**Search among crystals that contain silicon for a target effective hole mass**

Among 8 crystals that contain silicon, an effective hole mass of 1.650 mₑ (tolerance 0.060 mₑ) is sought. Each candidate is calculated in turn with r2SCAN using VASP 6.6.1.

Earlier calculations give the band gap of each candidate:

```
candidate  structure  band gap (eV)
TiSi2GeO8         Pm            1.8
Si3Sn2O10       Imm2            3.9
SiGeN2O           Cm            4.3
SnSiO4        Pmn2_1            2.9
NbAlSi2O8      I-4m2            3.6
ZrSi2GeO8        P-1            3.2
SnSiO4          P6_3            3.8
SiP2O7        P6_3/m            7.0
```

Earlier results for crystals that contain silicon show that those with a larger band gap mostly have a larger effective hole mass. This guides the choice.

1. Starting with NbAlSi2O8 gives an effective hole mass of 1.844 mₑ.
2. The value is above the target, so ZrSi2GeO8 comes next. Its band gap, 3.2 eV, is smaller, and its result is 1.621 mₑ.

This is the crystal sought, and the search ends.